**Finding the strain along [11-20] under uniaxial stress that gives VWSeS3 (P3m1) a chosen volume per atom**

For VWSeS3 (P3m1), we look for the strain along [11-20] under uniaxial stress that gives a volume per atom of 17.946 Å³ (within 0.020 Å³). Calculations with PBE+D3(BJ) in the unnamed plane-wave code will tell us. Our choice is limited to 0, +1, +2 and +3 %. Any other setting is outside what we can compute.

We begin with a run at 0 %. It returns 17.633 Å³.

So far the value is too low. Since stretching a crystal usually gives it more volume, the search moves to +2 %. That run gives 17.850 Å³.

A linear estimate gives about +2.9 %. We pick +3 %, the closest available setting. The run gives 17.956 Å³.

The result lies within the tolerance. The search is over after three runs.